The question is at which biaxial strain in its plane the effective hole mass of Bi2S3 (single layer) reaches 1.513 mₑ, within 0.060 mₑ. Calculations with SCAN in VASP answer it. All structures had already been relaxed with r2SCAN. This is a different method from the one used for the values. We can run calculations at the following settings only: -2, 0, +1 and +2 %.

The first setting tried is -2 %. The calculation gives 0.522 mₑ. The first run was made at a setting at one end of the range, and its value was too low, so only settings on one side remain. The next run therefore uses 0 %, which gives 1.350 mₑ. The value moved toward the target without reaching it. The search continues in the same direction at +2 %. It yields 1.666 mₑ. Drawing a straight line through the last two results gives about +1.0 % for the target. The nearest setting available is +1 %. It yields 1.492 mₑ. The result falls inside the tolerance. The search is complete.